For Ta5Si3 (I4/mcm), the question was at which biaxial strain in the (110) plane its strain normal to the plane would equal −0.259 %, to within 0.050 %. Runs with PET-MAD-S 1.6 in UPET 0.3.1 were made to answer it. The calculations were restricted to the settings -1, -0.5, +0.5 and +1 %, and no other values were accessible.

The first run, at −0.5 %, gave 0.282 %. The value so far was too high. Since a crystal that is stretched in a plane usually gets thinner across it, the next run used +0.5 %, which gave −0.269 %.

This met the target within the tolerance, which concluded the search. Interpolation between the runs put the setting for exactly −0.259 % at about +0.482 %.